We look for a crystal among 12 nitrogen-doped crystals with a change in volume per atom of -2.6 %. A result within 0.1 % counts. Each candidate is calculated on its own with GFN1-xTB in tblite 0.8.0.

The table below lists the distance to the site's neighbours of each candidate. These values come from earlier calculations.

<table>
<tr><th>candidate</th><th>crystal structure</th><th>defect</th><th>mean distance to neighbours (Å)</th></tr>
<tr><td>PtS</td><td>P4_2/mmc</td><td>N-doped, −1% biaxial strain in the (001) plane, cell of 32 atoms</td><td>2.0086</td></tr>
<tr><td>Si7Ge</td><td>R-3m</td><td>N-doped, +0.8% biaxial strain in the (0001) plane, cell of 32 atoms</td><td>2.3138</td></tr>
<tr><td>Ge</td><td>diamond</td><td>N-doped, cell of 32 atoms</td><td>2.3186</td></tr>
<tr><td>WMoS4</td><td>P-6m2</td><td>N-doped, cell of 24 atoms</td><td>2.0032</td></tr>
<tr><td>Ga3InAs2P2</td><td>R3m</td><td>N-doped, cell of 32 atoms</td><td>2.2489</td></tr>
<tr><td>Ga3As2P</td><td>P3m1</td><td>N-doped, cell of 24 atoms</td><td>2.2106</td></tr>
<tr><td>Si5SnC6</td><td>P3m1</td><td>N-doped, cell of 48 atoms</td><td>1.9743</td></tr>
<tr><td>Ti2C</td><td>I4_1/amd</td><td>N-doped, cell of 24 atoms</td><td>2.1126</td></tr>
<tr><td>SiGe5C6</td><td>P31m</td><td>N-doped, cell of 36 atoms</td><td>2.0707</td></tr>
<tr><td>Si3Ge2C</td><td>P3m1</td><td>N-doped, +2.25% biaxial strain in the (0001) plane, cell of 24 atoms</td><td>1.6932</td></tr>
<tr><td>WMo3S8</td><td>Pmm2</td><td>N-doped, cell of 24 atoms</td><td>1.9983</td></tr>
<tr><td>Ti8C5</td><td>R-3m</td><td>N-doped, cell of 52 atoms</td><td>2.1191</td></tr>
</table>

For nitrogen-doped crystals, earlier results show that the distance to the site's neighbours and the change in volume per atom mostly move in opposite ways. So a larger distance to the site's neighbours points to a smaller change in volume per atom. I chose candidates with this in mind.

The first candidate is N-doped Ti8C5. Its change in volume per atom comes out as -0.2 %.

That value is too high. We move to a larger distance to the site's neighbours and take N-doped Ge, whose distance to the site's neighbours is 2.3186 Å. The result is -2.6 %.

This is within the tolerance. So this crystal is the one, found after two runs.